The question is which biaxial strain in its plane gives CuTe2Cl (single layer) a mean nearest-neighbour distance of 2.409 Å, allowing 0.001 Å. It is settled by PBEsol calculations in VASP. The data cover the settings 0, +1.2, +2.4 and +3.6 % and no others.

Starting at +1.2 % yields 2.405 Å.

Given that stretching a crystal usually moves its atoms apart, and that the present result is too low, the search continues with +2.4 %. The value there is 2.409 Å.

Here the result is close enough to 2.409 Å to fall within the tolerance, which ends the search.